This search asks which of 10 crystals of space group R3m that contain nitrogen reaches a band gap of 1.946 eV, within 0.100 eV. The band gap is computed for a single candidate at each step, with G0W0@PBEsol in VASP. The crystal structures were relaxed beforehand with PBEsol.

The table below gives the known mean atomic mass of each candidate.

| candidate | mean atomic mass (u) |
|---|---|
| AgCNO | 37.5 |
| MgSiN2 | 20.1 |
| InAlN2 | 42.5 |
| GaBN2 | 27.1 |
| NaCNO | 16.3 |
| GaInN2 | 53.1 |
| InBN2 | 38.4 |
| ZnSiN2 | 30.4 |
| MgGeN2 | 31.2 |
| GaAlN2 | 31.2 |

We let earlier results for crystals of space group R3m that contain nitrogen guide the choice. In those, the ones with a higher mean atomic mass mostly have a smaller band gap.

The first candidate is MgGeN2, with a band gap of 1.345 eV. Since the result is below the target, we pick a crystal with a lower mean atomic mass, namely GaBN2 (27.1 u). It gives 4.092 eV. From a straight line through the last two points, the target should sit at a mean atomic mass of about 30.3 u. ZnSiN2, at 30.4 u, is the closest one left and gives 2.014 eV. This is close enough, so the search ends with this crystal after three runs.